Calculations with PBE in the unnamed code locate the biaxial strain in the (11-20) plane that brings the density of Mn4SiGe3 (R3) to 7.140 g/cm³, within 0.020 g/cm³. Results are available solely for -1.5, 0, +1.5 and +3 %.

The first run, at 0 %, gives 7.410 g/cm³.

With the current value too high, the search moves to +3 %, because stretching a crystal usually lowers its density. This setting gives 7.130 g/cm³.

The target of 7.140 g/cm³ is thus met within the tolerance.